This exercise finds the share of Ga replaced by In giving Ga4Sb3P (Amm2) a longitudinal speed of sound of 4.0 km/s, within 0.1 km/s. All runs are MACE-MPA-0 calculations in MACE. The choice of settings is limited to 25, 50, 75 and 100 %.

We start at 75 % and obtain 3.7 km/s. The result falls short of the target. A second run at 25 % is needed to see the trend, and it yields 4.0 km/s. The deviation from the target of 4.0 km/s is within the tolerance, so no further runs are needed.